### A search of crystals that contain tantalum for a given formation energy

Out of 12 crystals that contain tantalum, I looked for one with a formation energy of -0.939 eV/atom, within 0.030 eV/atom. Each candidate was calculated in turn using PBE+D3(BJ) in VASP 6.6.1.

The mean nearest-neighbour distance of each candidate is already known from earlier calculations and is listed in the table below.

```
candidate          mean nearest-neighbour distance (Å)
TaBi2SbF2 (P-6m2)                                2.797
Ta3WSe8 (Imm2)                                   2.574
TaNbMo2S8 (Imm2)                                 2.430
TaReW2Se8 (P-6m2)                                2.545
TaGaCl8 (P2)                                     2.242
ZrTaW2SeS7 (Pm)                                  2.445
HfTaVSe6 (P3m1)                                  2.584
TaSbCl8 (P2)                                     2.368
TaNb3S8 (P-6m2)                                  2.466
TaSnSe4 (P2/m)                                   2.620
Ta2W2SeS7 (P3m1)                                 2.447
Ta2SnS6 (C2/m)                                   2.502
```

In earlier results for crystals that contain tantalum, the mean nearest-neighbour distance and the formation energy mostly rise together, with a larger mean nearest-neighbour distance going with a higher formation energy, and this guided the choice.

The search started with TaNb3S8, giving a formation energy of -1.162 eV/atom. Since the result is too low, I moved to Ta3WSe8, whose mean nearest-neighbour distance is larger at 2.574 Å, and this gives -0.732 eV/atom. The last two results give a linear estimate of about 2.522 Å for the mean nearest-neighbour distance. Among those left, Ta2SnS6 comes nearest at 2.502 Å, and its result is -0.875 eV/atom. The search therefore ended without a match. On the basis of the results so far and the rule guiding the search, the crystal being sought should have a mean nearest-neighbour distance between 2.466 Å and 2.502 Å, yet none of the untried candidates falls within that range. The closest result was that of Ta2SnS6, at -0.875 eV/atom.